The goal was to find, among 10 crystals of four elements, a crystal with a band gap of 2.1 eV, give or take 0.1 eV. Candidates were calculated one by one with r2SCAN in VASP 6.6.1. Below are the candidates together with their formation energy, as found in earlier calculations.

```
candidate    structure  formation energy (eV/atom)
ScNb2GaO8         C222                       -2.95
ScInCu2S4       P222_1                       -1.00
CuAuBiSb          P3m1                        0.02
W2MoSi4Ge2        Fmm2                       -0.20
Ta3Nb3AlPt          R3                       -0.34
AlAgSnTe4          I-4                       -0.33
GaInCdTe4         P222                       -0.48
HfAlIrRu         F-43m                       -1.08
Sc2Al3GaN6        Amm2                       -1.40
Sr4Al3InSn4       P3m1                       -0.55
```

Previous calculations on crystals of four elements had shown a tendency for the band gap to be smaller when the formation energy was higher. That tendency guided which candidate came next.

The search began with AlAgSnTe4, which gave 0.9 eV.

That was too low, so the next candidate had a lower formation energy: HfAlIrRu, with -1.08 eV/atom. It gave 0.2 eV.

The value for HfAlIrRu ended up further from the target, so the formation energy evidently did not settle everything. The search proceeded. Since the value was below the target, ScNb2GaO8 was tried next, with a lower formation energy of -2.95 eV/atom. The result was 2.5 eV.

With the result too high, the next pick was Sc2Al3GaN6, whose formation energy was higher at -1.40 eV/atom. It gave 2.1 eV.

With that result, the search had found its crystal after four runs.